We have 12 point defects in crystals that contain silicon and want the one whose substitution energy is 5.3 eV, give or take 0.3 eV. Using HSE06 in the unnamed code, we compute the substitution energy candidate by candidate. Earlier calculations give us the change in volume per atom of every candidate, listed below.

```
candidate   crystal structure                      defect  change in volume (%)
BaCuSi2P3              P2_1/m  Pb-doped, cell of 28 atoms                 3.758
In2Si2O7                Fd-3m  Ga-doped, cell of 44 atoms                 2.162
ZnCu2SiS4              Pmn2_1  Sb-doped, cell of 32 atoms                 3.310
Si                       Cmcm  Cl-doped, cell of 60 atoms                 0.275
TiFe4Si3               P4/mmm  Ge-doped, cell of 32 atoms                 0.785
CaAl8Au4Si               P4mm  Ag-doped, cell of 28 atoms                 0.342
Hf2Ni2Si3                Cmcm  Ge-doped, cell of 28 atoms                 0.614
InCuSiSe4                 I-4  Al-doped, cell of 35 atoms                 0.066
WSi2                   I4/mmm  Sb-doped, cell of 48 atoms                 2.408
ZrNi2Si2               I4/mmm  Ta-doped, cell of 25 atoms                −1.433
FeSi                CsCl type  Ge-doped, cell of 32 atoms                 0.939
SiO2                 P4_12_12  Pd-doped, cell of 24 atoms                 2.376
```

For point defects in crystals that contain silicon, earlier results suggest a simple rule: a larger change in volume per atom mostly means a higher substitution energy. We follow it here.

1. The first candidate is Cl-doped Si, and its substitution energy comes out as 2.5 eV.
2. That is too low, so next we take a crystal with a larger change in volume per atom: Ge-doped FeSi, whose change in volume per atom is 0.939 %. It gives 1.5 eV.
3. The rule of thumb fails for Ge-doped FeSi, whose result moves away from the target. The change in volume per atom is not everything, so the search goes on. Since the result is below the target, we pick Sb-doped WSi2, with a larger change in volume per atom of 2.408 %. Result: 8.2 eV.
4. Drawing a straight line through the two latest results, we expect the target near a change in volume per atom of 1.772 %. We take Ga-doped In2Si2O7 (2.162 %) and get 5.3 eV.

That is within the tolerance, so the search is over.